**Finding the strain along [001] under uniaxial stress at which LaPdRuSn2 (I-4m2) reaches a target transverse strain**

Using UPET 0.3.1 with PET-OMAD-S, we search for the strain along [001] under uniaxial stress that gives LaPdRuSn2 (I-4m2) a transverse strain of 0.3 %, accepting any result within 0.1 % of this value. Only the settings -1.6, -0.8, +0.8 and +1.6 % are admissible in the runs, which means that the search proceeds over these values alone.

A first calculation at -1.6 % gives a value of 0.6 %. As the current result is too high and a crystal that is stretched in one direction usually shrinks across it, the search continues on the side this indicates, with -0.8 %. That run gives 0.3 %. Since this falls inside the tolerance, the search ends, after two runs in total.